## Screening crystals of space group I4/mmm for a chosen maximum zone-centre phonon frequency without LO shift

The task is to find which of 9 crystals of space group I4/mmm has a maximum zone-centre phonon frequency without LO shift of 478 cm⁻¹, within 20 cm⁻¹. The maximum zone-centre phonon frequency without LO shift is calculated one candidate at a time with r2SCAN in VASP 6.6.1. We already have the mean nearest-neighbour distance of each candidate from previous calculations. They are:

```
candidate  mean nearest-neighbour distance (Å)
YSc2N3                                   2.230
BaCu2As2                                 2.645
Au2Sn                                    2.787
NiAuSn                                   2.680
HfPd2                                    2.783
As2SeO2                                  2.290
Ti2N2O                                   1.888
Al2Mo                                    2.676
AlCd2                                    2.724
```

The choice is guided by earlier results for crystals of space group I4/mmm: in those, a larger mean nearest-neighbour distance mostly came with a lower maximum zone-centre phonon frequency without LO shift.

For the first run I took Al2Mo, and the result is 317 cm⁻¹. This is less than the target, which points toward a smaller mean nearest-neighbour distance. As2SeO2, with 2.290 Å, gives 448 cm⁻¹. A linear estimate from the last two runs gives a mean nearest-neighbour distance of roughly 2.202 Å. The nearest crystal still available is YSc2N3 (2.230 Å), with a result of 603 cm⁻¹. So the search ends here with no hit. It is worth seeing how that conclusion is reached. The results and the guiding rule together say the wanted crystal should have a mean nearest-neighbour distance between 2.230 Å and 2.290 Å, and when I checked the candidates we had not run yet, none of them fell between those values. The closest result was As2SeO2's, at 448 cm⁻¹.